Worked example: which biaxial strain in the (001) plane yields the wanted minimum direct gap for Si (diamond)

The task is to find the biaxial strain in the (001) plane that brings the minimum direct gap of Si (diamond) to 3.99 eV, within 0.01 eV. Each run is a calculation with PBE0 in VASP. The geometries used here come from an earlier relaxation with r2SCAN. Runs are possible only at the settings -2.4, -1.6, -0.8 and 0 %.

Step 1: run at −1.6 %. The value is 3.95 eV. We are below the target. To find the direction, we make a second run at 0 %. It yields 4.04 eV. A linear estimate from the last two runs gives about −0.89 %. The nearest setting we can use is −0.8 %. There the value is 3.99 eV. This is within the tolerance. The search ends here.